**Selecting from zinc-doped crystals by maximum gap near the Fermi level**

For 16 zinc-doped crystals, the question is which one has a maximum gap near the Fermi level of 1.29 eV, give or take 0.20 eV. The maximum gap near the Fermi level of each candidate is calculated in turn with r2SCAN in VASP 6.6.1. From earlier calculations, the candidates have the following values of the change in volume per atom.

```
candidate,crystal structure,defect,change in volume (%)
GaInO3,R32,"Zn-doped, cell of 40 atoms",-1.114
Al2GaInN4,I-4,"Zn-doped, cell of 32 atoms",0.956
GaSb,zinc blende,"Zn-doped, cell of 32 atoms",-0.386
LiGaSe2,I-42d,"Zn-doped, cell of 32 atoms",1.039
Cu2HgGeS4,I-42m,"Zn-doped, cell of 32 atoms",-1.758
CsRbAgSbCl6,F-43m,"Zn-doped, cell of 40 atoms",-4.210
Al4Sb2AsP,R3m,"Zn-doped, cell of 32 atoms",-0.477
Al5As3P2,R3m,"Zn-doped, cell of 30 atoms",-0.189
Li3BN2,P4_2/mnm,"Zn-doped, cell of 24 atoms",7.383
Li3TaO4,I-43m,"Zn-doped, cell of 32 atoms",0.996
AlInCu2O4,R-3m,"Zn-doped, cell of 32 atoms",2.244
AlGaIn2As4,P3m1,"Zn-doped, cell of 32 atoms",-0.374
Si3N4,P31c,"Zn-doped, cell of 28 atoms",2.696
Al5GaSb6,P3m1,"Zn-doped, cell of 36 atoms",-0.345
YGa2N3,P3m1,"Zn-doped, cell of 24 atoms",0.511
KGaF4,I-4m2,"Zn-doped, cell of 30 atoms",0.826
```

For zinc-doped crystals, earlier results suggest that the maximum gap near the Fermi level is mostly larger where the change in volume per atom is larger. Candidates are chosen with this in mind.

A first calculation for Zn-doped Al4Sb2AsP yields a maximum gap near the Fermi level of 1.03 eV.

With the result too low, Zn-doped Al5As3P2 follows, having a larger change in volume per atom of −0.189 %. It gives 1.43 eV.

The search ends here, since this crystal meets the target of 1.29 eV.